Screening crystals that contain hafnium for a target refractive index

Which of the 12 crystals that contain hafnium has a refractive index of 2.68, to within 0.02? The refractive index is calculated for one candidate at a time with PBEsol in the unnamed code. For reference, the table below lists the band gap of every candidate, taken from earlier calculations.

```
candidate,structure,band gap (eV)
Hf2SiSnO8,I-4m2,3.478
HfPbO3,R3m,2.969
Zr3HfO8,P-42m,4.108
HfTiZn2O6,R3,3.074
HfGe2N4,I-42d,2.651
Zr2HfN4,I-42d,1.440
Hf3SnO8,P-4m2,2.578
ZrHfO4,P4/mmm,3.293
Sr2HfSnO6,Fm-3m,4.011
Zr3HfO8,Amm2,4.098
Hf3TiO8,P-4m2,2.333
BaHf2PbO6,Imm2,3.556
```

For crystals that contain hafnium, earlier calculations indicate that a lower refractive index mostly accompanies a larger band gap. The candidates are ranked accordingly.

We begin with BaHf2PbO6, which gives 2.32. As the value falls short of the target, a crystal with a smaller band gap is chosen next. This is Hf3TiO8, at 2.333 eV, and the result is 2.45. The last result is short of the target, so the search moves to Zr2HfN4, which has a smaller band gap (1.440 eV). It returns 2.67. That matches the target within the tolerance, and the search stops.